The question here is at which biaxial strain in the (100) plane the mean nearest-neighbour distance of Si2Ge2Sn (Cm) reaches 2.440 Å, within 0.001 Å. Calculations with GFN1-xTB in tblite are used to answer it. Calculations can be run only at the following settings: -3, -2, -1 and 0 %.

The search begins at 0 %. The result is 2.460 Å. So far the result is too high. It is known that stretching a crystal usually moves its atoms apart, and this points to −2 % as the next setting. That run gives 2.441 Å. That result is close enough to 2.440 Å, and the search stops.